**Finding the biaxial strain in the (100) plane that gives Ta2VC3 (Immm) a chosen density**

Calculations with PET-MAD-S 1.6 in UPET seek the biaxial strain in the (100) plane at which the density of Ta2VC3 (Immm) equals 11.75 g/cm³, within 0.04 g/cm³. Calculations are available only at -2.4, -1.2, 0, +1.2 and +2.4 %.

The first run, at +2.4 %, gives 11.52 g/cm³.

So far the value was too low. The search moved to +1.2 % because stretching a crystal usually lowers its density. This run gave 11.72 g/cm³.

This is close enough to the target. The search took two runs in all.